I look for a shear modulus of 48 GPa, within 4 GPa, among 12 crystals that contain vanadium. Each candidate is calculated separately with SevenNet-l3i5 in SevenNet. Known formation energies of the candidates, from earlier calculations:

```
candidate       structure  formation energy (eV/atom)
V6AlP                Pm-3                      −0.389
VCo2PtSi2          P2_1/m                      −0.597
TiTaVC3              P3m1                      −0.687
V4Fe4Bi3As          P-43m                       0.118
V6FePt               Pm-3                      −0.295
TiNbVSi6               P2                      −0.522
VWN                   R3m                      −0.404
Ti2VCN2              P3m1                      −1.291
Zr4Ta3VC4N4          P3m1                      −0.712
Ti2VWSi4             Pmm2                      −0.413
VRuSi        half-Heusler                      −0.476
Hf2V2Si3Ge             Pm                      −0.496
```

I rely on a trend seen in earlier results for crystals that contain vanadium: a higher formation energy usually means a lower shear modulus. I begin with TiNbVSi6 and get a shear modulus of 63 GPa. Too high. Moving to a higher formation energy, the next choice is VWN (−0.404 eV/atom), which yields 39 GPa. The last two results, joined by a straight line, point to a formation energy of about −0.448 eV/atom. I pick VRuSi, at −0.476 eV/atom, and get 46 GPa. That matches 48 GPa, so the search ends here.